For TaNiSi2 (I4/mmm), the volume per atom depends on the pressure. The search seeks a volume per atom of 13.486 Å³, within 0.020 Å³. The calculations use MACE with MACE-MPA-0. The possible settings are 0, 2.5, 5 and 7.5 GPa. Values between them were not calculated.

At 7.5 GPa, the first result is 13.001 Å³. So far the value was too low. The search moved to 2.5 GPa because pressure lowers the volume per atom. This run gave 13.311 Å³. The last two runs define a straight line. It meets the target at about -0.3 GPa. The next run is at 0 GPa, the nearest setting. The result is 13.477 Å³. This is close enough to the target. The search took three runs in all.

Each run described above is listed below. The rows follow the order of the runs.

| pressure (GPa) | volume per atom (Å³) |
|---|---|
| 7.5 | 13.001 |
| 2.5 | 13.311 |
| 0 | 13.477 |